Screening of crystals that contain sodium for a target band gap

Sought: a crystal, out of 11 crystals that contain sodium, whose band gap is within 0.300 eV of 3.316 eV. Method: HSEsol. Program: VASP. One candidate per run. The calculations used structures previously relaxed with r2SCAN.

Each candidate is listed with its mean atomic mass, which is already known.

```
candidate	structure	mean atomic mass (u)
NaSb	P2_1/c	72.4
Na3InF6	Fm-3m	29.8
Na3GaF6	Fm-3m	25.3
NaS4I	I4_1/amd	46.4
NaLiS2	P6_3/mmc	23.5
NaCu2Br3	Cmcm	65.0
NaLaZr2O6	Amm2	44.0
NaLiSe2	P-6m2	47.0
NaLiO2	P6_3/mmc	15.5
NaSr2SiBr	P4mm	61.2
NaLaTi2O6	P4/mmm	35.4
```

In earlier results for crystals that contain sodium, mean atomic mass and band gap mostly move in opposite directions, with a higher mean atomic mass corresponding to a smaller band gap. Candidates are chosen accordingly.

1. The first candidate is Na3GaF6. Its band gap comes out as 7.790 eV.
2. Too high. Moving to a higher mean atomic mass, NaSr2SiBr (61.2 u) is calculated next and gives 0.000 eV.
3. Linear estimate from the last two points: target at a mean atomic mass of about 45.9 u. Closest remaining candidate: NaS4I, at 46.4 u. Result: 0.000 eV.
4. Too low. Moving to a lower mean atomic mass, NaLaTi2O6 (35.4 u) is calculated next and gives 3.391 eV.

This meets the target within the tolerance, and the search among the crystals ends here.